Finding a crystal with a target ionisation energy among films that contain indium

The task is to find an ionisation energy of 6.98 eV, within 0.07 eV, among 11 films that contain indium. Candidates are calculated one at a time using LDA in SIESTA 5.4.2. Before these calculations, all structures were relaxed with a different method, PBE. Below is the band gap of each candidate, as obtained in earlier calculations.

```
candidate          crystal structure    film  band gap (eV)
AlInO3(100)                     C2/m  19.2 Å          2.198
InAuTe2(11-20)                  P3m1   4.6 Å          1.492
ScInO3(11-20)                    R3c   8.2 Å          1.881
AlGaInAs3(010)                  Imm2   8.3 Å          1.079
GaIn2N3(100)                  Cmc2_1  10.4 Å          0.541
In4AsP2N(11-20)                  R3m  10.2 Å          0.437
AlIn2AsP2(11-20)                P3m1   4.2 Å          1.925
Ga2InSbAs2(11-20)               P3m1   4.3 Å          1.328
AlGaInSb3(11-20)                P3m1   9.0 Å          0.769
GaIn5As6(010)                     Cm  19.5 Å          0.210
Al2GaInN4(010)                    Cm   6.5 Å          1.607
```

In earlier results for films that contain indium, the band gap and the ionisation energy mostly rose together, with a larger band gap matching a higher ionisation energy. This informs which candidate comes next. The calculation for ScInO3(11-20), the first candidate, yields an ionisation energy of 6.81 eV. To raise the value, the next candidate has a larger band gap. This is AlIn2AsP2(11-20) at 1.925 eV, giving 5.59 eV. Contrary to the rule of thumb, the result for AlIn2AsP2(11-20) is further from the target. So the band gap does not fully determine the outcome. The search goes on. To raise the value, the next candidate has a larger band gap. This is AlInO3(100) at 2.198 eV, giving 6.96 eV. The result is close enough to 6.98 eV, and this crystal completes the search.